This part of the data set looks for a crystal among 10 crystals that contain cadmium whose mean nearest-neighbour distance is 2.624 Å, to within 0.010 Å. Candidates are calculated one after the other with OFR2 in VASP. The following table lists the candidates together with their mean atomic masses, which were available beforehand.

| candidate | mean atomic mass (u) |
|---|---|
| CdTe (zinc blende) | 120.0 |
| InCd2AgSe4 (I-42m) | 95.4 |
| MgCdS2 (Cm) | 50.2 |
| ZnCd5O6 (R32) | 60.3 |
| CdAu2GeTe4 (I-42m) | 136.2 |
| TlCd2AgSe4 (I-42m) | 106.6 |
| Mg2Zn2CdSe5 (I-4m2) | 68.7 |
| GaCd2AgSe4 (I-42m) | 89.8 |
| AlCd2AgSe4 (I-42m) | 84.4 |
| Cd4Te3Se (P-43m) | 113.9 |

For crystals that contain cadmium, earlier results show that the mean atomic mass and the mean nearest-neighbour distance mostly rise together, with a higher mean atomic mass usually meaning a larger mean nearest-neighbour distance. This pattern guided which candidates were tried.

For CdTe, the first crystal tried, the result is 2.812 Å. The result is too high. A crystal with a lower mean atomic mass is chosen next, namely GaCd2AgSe4, with 89.8 u, and the calculation gives 2.495 Å. According to a linear estimate based on the last two results, a mean atomic mass of about 102.1 u should meet the target. Of the remaining candidates, TlCd2AgSe4 lies closest at 106.6 u, and the calculation returns 2.627 Å. That result matches the target of 2.624 Å, so this crystal is the one that was sought.